Among 13 crystals of space group P4/mmm that contain palladium, the aim is to find one with a density of 6.048 g/cm³, within 0.300 g/cm³, calculating one candidate at a time with MACE-MPA-0 in MACE. Each candidate's mean atomic mass is known in advance, as the following table shows.

```
candidate,mean atomic mass (u)
Al2Pd9Ge,90.36
Fe5Co2Pd3,71.64
AuPd2Sn,132.13
Y3Zn2Pd,83.98
ZnNiPd2,84.23
CuPdIr4,156.47
AgPd2Sn,109.86
NiPdSi4,46.24
Ag6AuPd,118.83
V3Hg8Pd,155.33
ZnPd5Se,96.64
MgGa6Pd,68.63
CdPd5As,102.78
```

The choice of the next candidate draws on earlier results for crystals of space group P4/mmm that contain palladium: there, a higher mean atomic mass mostly accompanies a higher density.

Starting with NiPdSi4, the calculation gives 5.128 g/cm³.

To bring the value up, the next candidate is MgGa6Pd, whose mean atomic mass is higher at 68.63 u. The result is 6.010 g/cm³.

This crystal is therefore the one that was sought.